InSb (I-4m2): setting the volume per atom by means of biaxial strain in the (001) plane

This section describes a search for the biaxial strain in the (001) plane that brings the volume per atom of InSb (I-4m2) to 28.11 Å³, within 0.04 Å³. All runs use PET-MAD-S 1.6 in UPET. Runs can be carried out at -0.8, 0, +0.8 and +1.6 % only.

A first calculation is carried out at 0 %. It gives 27.55 Å³.

The present value is too low. As stretching a crystal usually gives it more volume, the appropriate next setting is +0.8 %. The calculation at this setting gives 27.82 Å³.

On a linear estimate from the last two runs, the target lies near +1.66 %. The closest setting available is +1.6 %, and the result there is 28.09 Å³.

The result matches the target within the tolerance, and the workflow stops after three runs.